Matching a target band gap within a set of crystals that contain caesium

In this exercise, we search 13 crystals that contain caesium for one with a band gap of 3.299 eV, to within 0.200 eV. Each candidate is calculated separately with HSE06 in Quantum ESPRESSO 7.5. The structures used here come from an earlier relaxation with r2SCAN.

The table below lists the mean atomic mass of each candidate, which is already known.

```
candidate,structure,mean atomic mass (u)
CsCN,Amm2,52.98
CsCaBr3,cubic perovskite,82.54
CsBr,rock salt,106.41
Cs5KS6,Amm2,74.67
CsCdP,P4/nmm,92.10
CsAg2IBrCl,Pmmn,98.48
CsRbPtI6,F-43m,130.54
CsMgCl3,P6_3/mmc,52.71
CsK5S6,Amm2,43.40
CsRbCu2S4,Amm2,59.21
CsRbPdBr5Cl,Imm2,84.42
CsClO3,R3m,43.27
CsMgF3,cubic perovskite,42.84
```

To choose the next candidate, we use a trend seen in earlier results for crystals that contain caesium: those with a higher mean atomic mass mostly have a smaller band gap. Our first run is for CsRbPtI6, which gives 1.181 eV. Since we are below the target, we move to a lower mean atomic mass and try CsAg2IBrCl, with a mean atomic mass of 98.48 u. This gives 3.336 eV. This lies within the tolerance of the target, so we have found our crystal.